# V2AlC (P6_3/mmc) and its density: a scan of biaxial strain in the (0001) plane

Runs with r2SCAN in GPAW are used to determine the biaxial strain in the (0001) plane at which V2AlC (P6_3/mmc) has a density of 5.050 g/cm³, within 0.010 g/cm³. Runs can be carried out at -2, -1, 0, +1 and +2 %, and nowhere in between.

Starting at 0 %, the result is 4.913 g/cm³.
At this stage the result is too low. It is known that stretching a crystal usually lowers its density, so the search moved to -2 %, which gave 5.055 g/cm³.
This lies within the tolerance, so the search ends here.
By interpolation, a value of exactly 5.050 g/cm³ corresponds to about -1.93 %.